This section asks which biaxial strain in the (0001) plane gives Zr3Hf2CN4 (R-3m) a density of 9.946 g/cm³, within 0.010 g/cm³, and answers it with PBEsol calculations in VASP 6.6.1. Calculations can be done at -1, -0.5, 0, +0.5 and +1 % and at no other setting.

Starting at 0 %, the result is 9.829 g/cm³. It is known that stretching a crystal usually lowers its density. With the current value too low, the search continues at −0.5 %, which yields 9.886 g/cm³. By a linear estimate from the last two runs, the target lies at about −1.03 %. The next run is at −1 %, the nearest available setting, and gives 9.945 g/cm³. The result lies close enough to 9.946 g/cm³, so the search stops after three runs.